Finding the pressure that gives AlB3As4 (Imm2) the wanted density

For AlB3As4 (Imm2) I looked for the pressure that gives a density of 5.11 g/cm³, accepting a deviation of up to 0.02 g/cm³. The calculations were done with GFN1-xTB in tblite 0.8.0. Runs are available only at 0, 1.5, 3 and 4.5 GPa.

Starting point: 1.5 GPa, with a result of 4.99 g/cm³.

The value so far is too low. Since pressure raises the density, I moved to 4.5 GPa, which gave 5.14 g/cm³.

The target lies between the results at 1.5 GPa and 4.5 GPa, so I ran 3 GPa next. It gives 5.06 g/cm³.

The search ends without a match. Between the neighbouring settings 3 GPa and 4.5 GPa the result crosses 5.11 g/cm³, but neither run is within tolerance. I record 4.5 GPa as the closest, with 5.14 g/cm³, and estimate by straight-line interpolation that 5.11 g/cm³ would be reached at about 3.9 GPa.